The aim here is to find the biaxial strain in the (0001) plane for which AlGaIn2O6 (P-6m2) has a band gap of 1.90 eV, within 0.01 eV, using PBE calculations in CP2K 2026.2. All structures used here were relaxed beforehand with PBEsol. Runs are limited to -0.5, 0, +0.5 and +1 %, and no intermediate settings are available.

The first run, at 0 %, gives 1.85 eV.

Because this is below the target and one run cannot show the trend, a second run at +1 % is needed. It yields 1.77 eV.

The last two results define a straight line that meets the target at about -0.62 %. At -0.5 %, the nearest setting available, the value is 1.89 eV.

The target value is thus reached within the tolerance, and the search ends at this point.

The runs described above are listed in the table below in the order in which they were carried out.

```
strain (%)  band gap (eV)
0                    1.85
1                    1.77
-0.5                 1.89
```